### A target density among crystals of space group P-6 that contain germanium

Using CP2K with PBE, density is calculated candidate by candidate to find which of 11 crystals of space group P-6 that contain germanium reaches 9.377 g/cm³ within 0.400 g/cm³. The table below lists the known mean atomic mass of every candidate.

```
candidate    mean atomic mass (u)
Ni3Ir3Si2Ge                 97.95
Ge3Sn3N8                    49.01
Ta3Pt3SiGe2                144.60
Ta3Ru3SiGe2                113.27
Hf3Fe3GePb2                132.23
Ti3Co3SiGe2                 54.86
Ta3Ni3SiGe2                 99.14
Pd6Si2Ge                    85.26
Si3Ge3N8                    29.59
Ta3Co3SiGe2                 99.22
Ta3Ir3SiGe2                143.65
```

Earlier results for crystals of space group P-6 that contain germanium indicate that those with a higher mean atomic mass mostly have a higher density, which is used to guide the search.

We begin with Ti3Co3SiGe2, obtaining 6.724 g/cm³.

Since the value is too low, Ni3Ir3Si2Ge is tried next, having a higher mean atomic mass of 97.95 u. It yields 12.652 g/cm³.

Next comes Pd6Si2Ge, whose mean atomic mass of 85.26 u is closest to the linear estimate of 74.14 u. Its result is 9.511 g/cm³.

The result matches the target of 9.377 g/cm³, so this crystal is the one sought.